For GaAgTe2 (I-42d), the pressure giving a volume per atom of 29.6 Å³ within 0.1 Å³ is located with HSE06 calculations in VASP. The accessible settings are limited to 0, 0.5, 1 and 2 GPa.

At 0 GPa, the first run yields 30.8 Å³. Because pressure lowers the volume per atom, a value that is too high calls for 1 GPa. This gives 30.2 Å³.

A linear estimate from the last two runs puts the target at about 2.00 GPa. The nearest setting available is 2 GPa, which gives 29.6 Å³. The result matches the target of 29.6 Å³ within tolerance, and no further runs are needed.